### Search over biaxial strain in the (001) plane for a set strain normal to the plane in MgZnO2 (Cm)

Question: which biaxial strain in the (001) plane brings the strain normal to the plane of MgZnO2 (Cm) to 0.81 %, within 0.20 %? Method: r2SCAN in VASP. Calculations can be run at -1.6, -0.8, +0.8 and +1.6 % and at no other settings.

The first run, at +0.8 %, gives −0.87 %. The value so far is too low. It is known that a crystal that is stretched in a plane usually gets thinner across it. The next setting is therefore −1.6 %. It gives 1.69 %. By a straight line through the last two results, the target lies at about −0.78 %. −0.8 % is the nearest setting that can be used. It gives 0.84 %. The result meets the target within the tolerance. No further runs are needed.